Selecting a crystal by formation energy from crystals that contain niobium

Which of 15 crystals that contain niobium has a formation energy of -3.1777 eV/atom, within 0.1000 eV/atom? The formation energy is calculated with PBEsol in CP2K, one candidate at a time. The volume per atom of each candidate is known from earlier calculations and is listed below.

| candidate | structure | volume per atom (Å³) |
|---|---|---|
| K2TaNbO6 | C2 | 15.7 |
| SrMgNb2O6 | P4/mmm | 12.9 |
| ZrTaNb2N4 | R-3m | 10.8 |
| NbCr | R-3m | 14.9 |
| NbVMo2 | P4/mmm | 15.4 |
| ScNbO4 | I4_1/a | 10.8 |
| NbTe | NiAs type | 21.5 |
| Ta3NbRu4 | I4/mmm | 15.6 |
| Sc2TaNbO8 | P2 | 11.5 |
| K2TaNbO6 | P4/mmm | 12.7 |
| Na2NbBiO6 | R-3 | 12.8 |
| NbCoAgRh | Pmmm | 14.2 |
| Zr2TaNbN4 | P-6m2 | 11.0 |
| Ta3Nb | Fm-3m | 17.7 |
| YNbPt2 | Amm2 | 18.9 |

The search is guided by a trend seen in earlier results for crystals that contain niobium: where the volume per atom is larger, the formation energy is mostly higher as well. The search starts with Ta3Nb, which gives 0.0032 eV/atom. Too high, so the search moves to a smaller volume per atom. The choice is ScNbO4, with 10.8 Å³, which gives -3.1377 eV/atom. ScNbO4 meets the target with -3.1377 eV/atom, after two runs.